Among 10 crystals of space group P3m1, one is sought with a volume per atom of 32.15 Å³, within 0.90 Å³. Since each volume per atom must be calculated with SCAN in GPAW, the candidates are taken one by one. Each candidate's mean atomic mass is available beforehand and is shown in the table.

```
candidate,mean atomic mass (u)
Ga4AsN3,49.48
Al2CuPt,78.15
Hg2TeSe,151.94
InBN2,38.41
Al2AsP,39.96
Zn2Be2SeS3,40.49
Si3Ge4Pb,72.75
ZnCdTe2,108.25
GaBN2,27.14
AlBN2,16.45
```

The choice is guided by earlier results for crystals of space group P3m1, which show that those with a higher mean atomic mass mostly have a larger volume per atom.

Starting with GaBN2, the volume per atom is found to be 8.81 Å³.

This is too low, so a crystal with a higher mean atomic mass is chosen next: Hg2TeSe, with a mean atomic mass of 151.94 u. It gives 31.70 Å³.

With this value the target of 32.15 Å³ is met within the tolerance, and this crystal is taken as the one sought.